Tuning the share of Si replaced by Sn to reach a chosen lattice parameter a in Si2GeN4 (P2_1/m)

The goal is a lattice parameter a of 8.04 Å for Si2GeN4 (P2_1/m), within 0.05 Å. We look for the share of Si replaced by Sn that gives it. The runs use MACE-MPA-0+D3(BJ) in MACE. Nothing between the listed points is computed. The available settings are 0, 25, 50, 75 and 100 %.

At 75 %, the first run gives 8.52 Å. That is too high. One run does not tell us which way to go, so we try 25 %. It gives 8.02 Å. That is close enough to the target. The search took two runs. An interpolation between the runs puts exactly 8.04 Å at roughly 27.0 %.